At which biaxial strain in the (001) plane does the mean nearest-neighbour distance of BaAgRhAs2 (I-4m2) come to 2.745 Å, within 0.003 Å? This was answered with PBE calculations in GPAW 26.7.0. Runs were possible only at -3, -1.5, 0, +1.5 and +3 %.

A first calculation at 0 % returned 2.769 Å.

The value so far was too high. Since stretching a crystal usually moves its atoms apart, the next run used -3 %, which gave 2.745 Å. That met the target of 2.745 Å within the tolerance, which closed the search.